Among 8 crystals of three elements, we look for a band gap of 4.56 eV within 0.20 eV. Candidates are run one after another, with revPBE+D3(BJ) in CP2K. Before the calculations, the structures were relaxed with PBE.

For all candidates, the mean atomic mass is known in advance:

| candidate | structure | mean atomic mass (u) |
|---|---|---|
| In2SbN | R-3m | 91 |
| Cd5Se2S3 | Cm | 82 |
| Ge5Sn3C2 | Imm2 | 74 |
| La2SO6 | C2/c | 45 |
| Al3GaO6 | R32 | 25 |
| In2AsP | P-4m2 | 84 |
| Zn3CdO4 | Pm | 47 |
| Ga2SbAs | P3m1 | 84 |

Earlier results show a trend for crystals of three elements. A higher mean atomic mass usually comes with a smaller band gap. We choose candidates with this in mind.

1. The first candidate is Zn3CdO4. Its band gap comes out as 0.43 eV.
2. Too low. Next is Al3GaO6, whose mean atomic mass is lower, at 25 u. The result is 4.52 eV.

This crystal is the one we were looking for.